Find the biaxial strain in the (001) plane that brings the mean nearest-neighbour distance of Al2Ga3As5 (I-4m2) to 2.4466 Å within 0.0020 Å. Calculations use r2SCAN in VASP. The runs are restricted to -2, -1, 0, +1 and +2 %, and no other settings are available.

Run 1 at 0 %: 2.4543 Å. The current result is too high. Given that stretching a crystal usually moves its atoms apart, -1 % is the sensible next choice, and it yields 2.4455 Å. Result: -1 % gives 2.4455 Å, which meets the target. Two runs were needed in all. Interpolation between the runs puts the exact value of 2.4466 Å at about -0.87 %.